## Finding the share of S replaced by Te that gives Cd6SeS5 (Cm) a chosen Young's modulus

This part searches for a value of the share of S replaced by Te that brings the Young's modulus of Cd6SeS5 (Cm) to 45.54 GPa. Results within 0.50 GPa count as a match. The method is PET-OMat-S, and the program is UPET. Runs are possible only at the following settings: 0, 20, 60, 80 and 100 %.

The first calculation is at 80 %. The result is 35.95 GPa. The first result is too low. It is not yet clear which way to go. To find out, a run at 100 % follows. It gives 35.17 GPa. The last step was in the wrong direction. The search turns around. The run at 60 % gives 38.11 GPa. The direction of the last step was correct. It was just too small. A run further on, at 20 %, gives 43.36 GPa. A straight line through the last two runs reaches the target at about 3 %. The nearest available setting is 0 %. It gives 45.76 GPa. The target of 45.54 GPa is met within the tolerance. The search took five runs.